The target is a shear modulus of 22 GPa, within 5 GPa, among 15 crystals of space group Pmmm. Calculations with PET-OMat-S in UPET were done for one candidate at a time. The following table shows the mean nearest-neighbour distance of each candidate, which was obtained in earlier calculations.

\begin{tabular}{lr}
\hline
candidate & mean nearest-neighbour distance (Å) \\
\hline
Pb4TeSe2S & 3.07 \\
PdPt3 & 2.80 \\
Al4NiCu3 & 2.53 \\
Sc3GaN4 & 2.21 \\
Re7W & 2.76 \\
Ta4Si3Ge & 2.60 \\
BaSrZrMnO6 & 2.16 \\
MnAlNiAu & 2.68 \\
MnNi2Pt & 2.58 \\
Mn2AlGa & 2.63 \\
Sc2AlGaN4 & 2.17 \\
MnCo3 & 2.47 \\
Rb3NaH4 & 2.79 \\
HfTa3C4 & 2.25 \\
Mn6CoPt5 & 2.64 \\
\hline
\end{tabular}

Among crystals of space group Pmmm, previous results show that the shear modulus is mostly lower where the mean nearest-neighbour distance is larger, so the choice was guided by the mean nearest-neighbour distance.

The first candidate is Re7W, and its shear modulus comes out as 139 GPa.

The value is above the target, so the next candidate has a larger mean nearest-neighbour distance. This is Pb4TeSe2S (3.07 Å), which gives 22 GPa.

This lies close enough to the target of 22 GPa, so the search ended with this crystal after two runs.